# Locating a target elastic constant C44 among crystals that contain sulfur

The aim was to find which of 12 crystals that contain sulfur has an elastic constant C44 of 21.97 GPa to within 0.80 GPa. Candidates were calculated one after another with UPET at the PET-OMat-S level. Earlier calculations provide the volume per atom for every candidate. These values are given below.

```json
[
  {"candidate": "MgZn4S5 (R3m)", "volume per atom (Å³)": 20.8},
  {"candidate": "Cd5HgSe4S2 (P3m1)", "volume per atom (Å³)": 28.8},
  {"candidate": "Zn8Te3Se4S (P3m1)", "volume per atom (Å³)": 25.4},
  {"candidate": "TiNiBi2S6 (R3)", "volume per atom (Å³)": 21.6},
  {"candidate": "Mg5TeS4 (I-4m2)", "volume per atom (Å³)": 25.1},
  {"candidate": "Mg6TeS5 (P3m1)", "volume per atom (Å³)": 24.7},
  {"candidate": "Zn5Te2S3 (R3m)", "volume per atom (Å³)": 23.8},
  {"candidate": "ZnAlAsS (R3m)", "volume per atom (Å³)": 22.0},
  {"candidate": "ZnPb3S4 (R-3m)", "volume per atom (Å³)": 24.2},
  {"candidate": "YNbCS (R3m)", "volume per atom (Å³)": 16.0},
  {"candidate": "Cd4HgSe4S (R3m)", "volume per atom (Å³)": 29.3},
  {"candidate": "CrCuS2 (R-3m)", "volume per atom (Å³)": 18.6}
]
```

The choice of the next candidate was based on earlier results for crystals that contain sulfur, according to which a larger volume per atom is mostly accompanied by a lower elastic constant C44. The search was started with ZnPb3S4, giving 18.18 GPa. As the value was too low, Zn5Te2S3 was taken next because of its smaller volume per atom of 23.8 Å³. A value of 21.82 GPa was obtained. Since this result lies within the tolerance, the search was concluded with this crystal.